**GaAs (Pa-3): finding the pressure that gives a chosen lattice parameter a**

At what pressure does the lattice parameter a of GaAs (Pa-3) reach 7.0343 Å, within 0.0100 Å? Calculations with GFN1-xTB in tblite answer this question. Runs are possible at 0, 1.5, 3 and 6 GPa and at no other setting.

The search starts at 0 GPa, where the value is 7.0690 Å. At this stage the value is too high. Because pressure usually shortens the lattice parameters, the search moves to 1.5 GPa. The result is 7.0097 Å. No available setting meets the target of 7.0343 Å. The two neighbouring settings 0 GPa and 1.5 GPa give results on either side of it. Both miss the tolerance. The nearest result is that of 1.5 GPa, which gives 7.0097 Å. Linear interpolation places the target at about 0.9 GPa.